**On the pressure required for a given change in volume per atom of TiVMoN3 (P3m1)**

The question considered here is which pressure gives TiVMoN3 (P3m1) a change in volume per atom of −1.0 %, to within 0.1 %. It is answered with PET-OMAD-S calculations carried out in UPET. The set of settings at which calculations were possible is limited to 1.5, 3, 4.5 and 6 GPa.

At 6 GPa, the initial run yields −1.9 %.

A value that is too low at an extreme setting leaves only one direction open. Accordingly, 3 GPa was examined next, and it gave −1.0 %.

The search is thus complete after two runs: 3 GPa gives −1.0 %, which is within the tolerance.